Using VASP 6.6.1 with PBE, we screen 15 films with (100) faces that contain phosphorus one by one for an electron affinity of 3.571 eV within 0.060 eV.

From earlier calculations, the candidates have the following band gaps:

```
candidate,crystal structure,film,band gap (eV)
In5As2P3(100),I-4m2,4.3 Å,1.6
Al5As4P(100),Imm2,6.0 Å,0.3
GaIn2AsP2(100),Imm2,4.2 Å,1.8
Li3PS4(100),I-42m,14.0 Å,2.0
Al2Ga3P5(100),I-4m2,3.9 Å,2.0
Ga5SbP4(100),Imm2,6.0 Å,0.4
BaFe2P2O8(100),P-1,4.0 Å,0.8
In2AsP(100),Pmn2_1,6.4 Å,0.6
Al4GaP5(100),I-4m2,3.9 Å,2.2
In3SbP2(100),Imm2,8.7 Å,1.0
Ga4InP5(100),Imm2,7.9 Å,1.3
In3Sb2P(100),I-4m2,9.1 Å,0.5
GaIn2As2P(100),I-4m2,8.4 Å,0.9
Al2GaP3(100),I-4m2,5.8 Å,0.5
In5SbAs2P2(100),Imm2,8.7 Å,0.9
```

Earlier results show that films with (100) faces that contain phosphorus with a larger band gap mostly have a smaller electron affinity. The selection follows this trend.

BaFe2P2O8(100) is tried first, with an electron affinity of 4.032 eV. Too high. A larger band gap is needed, so Ga4InP5(100) (band gap 1.3 eV) is calculated, giving 4.022 eV. This is too high, so a crystal with a larger band gap follows: GaIn2AsP2(100) (1.8 eV), giving 3.542 eV. This is the crystal sought, found after three runs.